Which thickness of a film with (311) faces gives Pd (fcc) a mean nearest-neighbour distance of 2.7130 Å, within 0.0008 Å? This is determined with CHGNet 0.3.0 in the chgnet package. The settings open to calculation are 3.5, 5.8, 8.2 and 10.5 Å, and no others.

The first run, at 10.5 Å, gives 2.7225 Å. Run one, at the limit of the range, gave too high a value, which leaves the settings on one side. Of these, 5.8 Å is next and yields 2.7131 Å. That is close enough to the target, so the search stops here.